### Locating a desired value of longitudinal speed of sound among crystals of space group I4/m

Which of 10 crystals of space group I4/m comes to a longitudinal speed of sound of 8.971 km/s, within 0.200 km/s, was determined through successive PET-OMat-S calculations in UPET 0.3.1, one candidate per run. The candidates and their mean nearest-neighbour distance, as known from earlier calculations, are set out below.

| candidate | mean nearest-neighbour distance (Å) |
|---|---|
| Li4GaH4 | 1.97 |
| Zr5CN4 | 2.30 |
| ThIn4C4 | 2.30 |
| Sc4AlN5 | 2.17 |
| Tl2Te5 | 2.96 |
| Li4WO4 | 1.93 |
| Sc4InN5 | 2.22 |
| Ba2CuMoSe6 | 2.68 |
| Ti4NbN5 | 2.11 |
| Sc4GaN5 | 2.22 |

The choice was guided by earlier results for crystals of space group I4/m, in which a larger mean nearest-neighbour distance usually accompanied a lower longitudinal speed of sound.

The initial candidate, Tl2Te5, has a calculated longitudinal speed of sound of 2.181 km/s. This is too low, so a crystal with a smaller mean nearest-neighbour distance is taken next: Ti4NbN5, with a mean nearest-neighbour distance of 2.11 Å. It gives 8.976 km/s. Its result meets the target of 8.971 km/s within the tolerance, which identifies it as the crystal sought.